For ZnO (wurtzite), the uniaxial strain along x is sought at which the energy above the undeformed crystal equals 4.4 meV/atom to within 0.3 meV/atom. The runs were made in the unnamed code with PBE. The choice of setting is confined to -3, -2.4, -1.8, -1.2 and -0.6 %, as runs cannot be performed anywhere else.

A first run was made at -3 %, giving 6.7 meV/atom. The result so far is too high. Given that the energy rises as the crystal is deformed further, the appropriate next setting is -2.4 %, and the value obtained with it is 4.2 meV/atom. The tolerance is met, so the search is ended here.